# Search among crystals of four elements for a wanted minimum direct gap

The task was to find which of 13 crystals of four elements had a minimum direct gap of 0.79 eV, within 0.09 eV. The minimum direct gap was calculated with TPSSh in VASP for one candidate at a time. Before these calculations, the structures were relaxed with r2SCAN. Before the search, the mean atomic mass of every candidate was already known. The values are listed here.

```json
[
  {"candidate": "Ga2CdSiAs4", "structure": "I-42m", "mean atomic mass (u)": 72.45},
  {"candidate": "GaIn2Cu3O6", "structure": "C2/m", "mean atomic mass (u)": 48.83},
  {"candidate": "Ga2CdGeAs4", "structure": "I-42m", "mean atomic mass (u)": 78.02},
  {"candidate": "CaCu2GeSe4", "structure": "I-42m", "mean atomic mass (u)": 69.46},
  {"candidate": "CuCNO", "structure": "P6_3mc", "mean atomic mass (u)": 26.39},
  {"candidate": "Ga2CdSnAs4", "structure": "I-42m", "mean atomic mass (u)": 83.78},
  {"candidate": "AlIn2Cu3O6", "structure": "C2/m", "mean atomic mass (u)": 45.27},
  {"candidate": "ZnCu2GeSe4", "structure": "I-42m", "mean atomic mass (u)": 72.62},
  {"candidate": "AlGa2As2P", "structure": "P3m1", "mean atomic mass (u)": 57.87},
  {"candidate": "CuTeCN", "structure": "P6_3mc", "mean atomic mass (u)": 54.29},
  {"candidate": "CuSeCN", "structure": "P6_3mc", "mean atomic mass (u)": 42.13},
  {"candidate": "AlGa2Sb2P", "structure": "P3m1", "mean atomic mass (u)": 73.49},
  {"candidate": "CuCSN", "structure": "P6_3mc", "mean atomic mass (u)": 30.41}
]
```

For crystals of four elements, earlier results had shown that the mean atomic mass and the minimum direct gap mostly moved in opposite directions, with a higher mean atomic mass giving a smaller minimum direct gap. We relied on this when choosing. The search began with Ga2CdSnAs4. Its minimum direct gap was calculated as 0.42 eV. The value fell short of the target, so the search turned to a crystal with a lower mean atomic mass, Ga2CdGeAs4 at 78.02 u. The result was 0.68 eV. A linear estimate based on the last two results gave a mean atomic mass of about 75.58 u. AlGa2Sb2P, with 73.49 u, came nearest of the candidates left and gave 0.81 eV. That result matched 0.79 eV within the tolerance, so the search stopped after three runs.